## Target elastic constant C11 of TaC (rock salt): scan over pressure

The task was to find the pressure at which the elastic constant C11 of TaC (rock salt) reached 864 GPa, within 5 GPa. This was answered with calculations using LDA in VASP 6.6.1. Runs were limited to 0, 2.5, 5 and 7.5 GPa, and the answer was sought among these settings only.

Starting at 7.5 GPa, the calculation returned 877 GPa.
The first result, obtained at the end of the available range, was too high. Only one direction was left to search, and 5 GPa was tried next. It gave 853 GPa.
No setting met the requirement. The neighbouring settings 5 GPa and 7.5 GPa gave results on either side of 864 GPa, and both were outside the tolerance. 5 GPa came closest, at 853 GPa, and linear interpolation placed the target at roughly 6.1 GPa.